This record follows a search for the biaxial strain in the (001) plane that brings the minimum direct gap of SiGeO4 (Cmmm) to 2.69 eV, within 0.02 eV. All runs used PBEsol in VASP 6.6.1. Results can be looked up for the settings 0, +1, +2 and +3 %, but not for any intermediate setting.

The first run, at 0 %, gives 3.04 eV. With the first run at the edge of the range and its value too high, there is just one direction left. We continue with +2 % and obtain 2.80 eV. The last two runs, joined by a straight line, point to about +2.9 %. The nearest available setting is +3 %. It gives 2.70 eV. That is close enough to the target of 2.69 eV, and the search ends after three runs.